Task: find the strain along [010] under uniaxial stress that gave BiSCl (Pnma) a minimum direct gap of 1.95 eV, to within 0.01 eV. The calculations were done with LDA in FLEUR MaX-R8.1. The structures used here had first been relaxed with a different method, PBE+D3(BJ). Only -4.5, -3, -1.5 and 0 % were open to calculation, so the answer had to be chosen from among these values.

The search started with a run at 0 %, which gave 1.75 eV. With the first run at the end of the available range and its result too low, every remaining candidate lay on one side. We took -1.5 % next and obtained 1.81 eV. A straight line through the last two runs reached the target at about -5.0 %. The nearest available setting was -4.5 %, which gave 1.95 eV. This was within the tolerance of the target, and the search ended after three runs.